## Finding the biaxial strain in the (0001) plane that gives TiCd2SnO6 (R3) a target minimum direct gap

For TiCd2SnO6 (R3), the minimum direct gap should come to 2.980 eV, within 0.010 eV. Calculations with r2SCAN in GPAW 26.7.0 determine the biaxial strain in the (0001) plane needed. Calculations are available only at the following settings: -1.6, -0.8, 0, +0.8 and +1.6 %.

The search begins at 0 %, with a result of 2.949 eV. The value is below the target, but the direction is not yet known, so we try +1.6 %. This gives 2.804 eV.

Reversing direction, the run at -0.8 % gives 3.003 eV. The search ends without a match. Settings -0.8 % and 0 % are neighbours, and their results enclose the target of 2.980 eV, yet both miss the tolerance. Closest is -0.8 % at 3.003 eV. Linear interpolation places the target near -0.46 %.

The table below lists every run described above, in the order in which it was made.

| strain (%) | minimum direct gap (eV) |
|---|---|
| 0 | 2.949 |
| 1.6 | 2.804 |
| -0.8 | 3.003 |